**Screening crystals that contain hafnium by mean nearest-neighbour distance**

Which of these 16 crystals that contain hafnium reaches a mean nearest-neighbour distance of 1.91 Å, within 0.03 Å? We find out by running MACE-MPA-0 in MACE on one candidate after another.

We start from the known mean atomic mass of each candidate:

```
candidate               mean atomic mass (u)
Hf3TiSi4 (Cmmm)                         87.0
Hf2Ta3C5 (R-3m)                         96.0
Hf5CN4 (R-3m)                           96.0
HfTa5N6 (P-6m2)                         97.3
HfTiV2Si4 (R3m)                         55.1
HfRuSn2O6 (P4/mmm)                      61.3
LuYZr2Hf4 (Pmm2)                       145.0
HfRuPb2O6 (Fm-3m)                       79.0
Hf5CrN6 (P4/mmm)                        85.7
Hf3SnO8 (Immm)                          65.2
ZrHfGe2O6 (Amm2)                        51.1
Hf2Ti4SiGeO16 (I222)                    37.7
CaMgHfGe2 (Cmmm)                        77.6
Ba4HfSnPb2O12 (P4/mmm)                  72.6
Hf2Ta3N5 (Amm2)                         97.0
Hf2TaAlO8 (I-4)                         57.7
```

The choice is guided by earlier results for crystals that contain hafnium, in which those with a higher mean atomic mass mostly have a larger mean nearest-neighbour distance.

The first candidate is HfTiV2Si4, and its mean nearest-neighbour distance comes out as 2.52 Å. Too high, so we move to a lower mean atomic mass and try Hf2Ti4SiGeO16 (37.7 u), which gives 1.91 Å. This is the crystal we were looking for, found after two runs.